# Which biaxial strain in the (0001) plane brings the mean nearest-neighbour distance of Al2O3 (R-3c) to a set value?

At which biaxial strain in the (0001) plane does the mean nearest-neighbour distance of Al2O3 (R-3c) reach 1.8304 Å, within 0.0020 Å? You answer this with PBEsol calculations in VASP. Only the settings -3, -2, -1 and 0 % are available for runs.

The first run, at 0 %, gives 1.8617 Å. The current value is too high. From physics we know that stretching a crystal usually moves its atoms apart, so -2 % is the sensible next choice. It yields 1.8402 Å. Drawing a straight line through the last two results puts the target near -2.9 %. The run at -3 %, the nearest setting, gives 1.8300 Å. The run at -3 % gives 1.8300 Å, close enough to 1.8304 Å. You stop here after three runs.